This memo sets out a search among 11 crystals that contain oxygen for a density of 5.4 g/cm³ within 0.2 g/cm³, calculating one candidate at a time with PBE+D3(BJ) in Quantum ESPRESSO 7.5.

Each candidate's mean atomic mass is known in advance, as shown here.

<table>
<tr><th>candidate</th><th>structure</th><th>mean atomic mass (u)</th></tr>
<tr><td>BaO</td><td>NiAs type</td><td>76.7</td></tr>
<tr><td>LiP2HO6</td><td>R32</td><td>16.6</td></tr>
<tr><td>Cd4SiSnO8</td><td>F-43m</td><td>51.7</td></tr>
<tr><td>MgH2O2</td><td>P-3m1</td><td>11.7</td></tr>
<tr><td>La2O3</td><td>P-3m1</td><td>65.2</td></tr>
<tr><td>GaCuH4O4</td><td>P2/m</td><td>20.1</td></tr>
<tr><td>CaMgH4O4</td><td>C2/m</td><td>13.2</td></tr>
<tr><td>CdSn5O6</td><td>Cm</td><td>66.8</td></tr>
<tr><td>CdO</td><td>P4_2/mnm</td><td>64.2</td></tr>
<tr><td>ZnI2O6</td><td>P3</td><td>46.1</td></tr>
<tr><td>CuO2</td><td>Cmcm</td><td>31.8</td></tr>
</table>

The selection draws on earlier results for crystals that contain oxygen, in which a higher mean atomic mass has mostly been accompanied by a higher density.

First candidate: CaMgH4O4, giving a density of 2.4 g/cm³.

This is below the target, so a crystal with a higher mean atomic mass was chosen next: CdO, whose mean atomic mass is 64.2 u. It gives 6.1 g/cm³.

From the last two results, a linear estimate puts the target at a mean atomic mass of roughly 54.6 u. Among those left, Cd4SiSnO8 is nearest with 51.7 u. It yielded 6.6 g/cm³.

The result for Cd4SiSnO8 moved away from the target, contrary to the rule of thumb, so the mean atomic mass is not the only factor at work. Since the value is too high, the search moves to a lower mean atomic mass and takes ZnI2O6 (46.1 u), which yields 5.4 g/cm³.

This crystal meets the requirement, and no further candidates need checking.